### Tuning the mean nearest-neighbour distance of Fe6SnAs (P-6m2) by varying the biaxial strain in the (0001) plane

We sought the biaxial strain in the (0001) plane at which the mean nearest-neighbour distance of Fe6SnAs (P-6m2) reaches 2.509 Å, within 0.003 Å. The mean nearest-neighbour distance was calculated with CHGNet 0.3.0 in the chgnet package. Only -3, -2, -1 and 0 % are available as settings for the runs.

At -2 %, the result is 2.516 Å. The current result is too high. Because stretching a crystal usually moves its atoms apart, the search moved to -3 %, which gave 2.500 Å. Neither -3 % nor -2 % gives a result within the tolerance, although the two settings are neighbours and the target of 2.509 Å lies between their results. The best result is 2.516 Å, for -2 %. A straight line through both results reaches the target at roughly -2.4 %.